Calculations with PBEsol in GPAW serve to establish the thickness of a film with (11-20) faces at which ZrMoN2 (P-6m2) attains a work function of 3.76 eV, within 0.01 eV. The available runs are restricted to the settings 4.4, 5.9, 7.3 and 8.8 Å.

At 4.4 Å, the first run yields 3.66 eV. Because the initial run was made at the extreme setting and its value was too low, the search could continue in one direction only. At 5.9 Å the value is 3.76 eV. The result agrees with the target of 3.76 eV within the tolerance, so no further run is needed.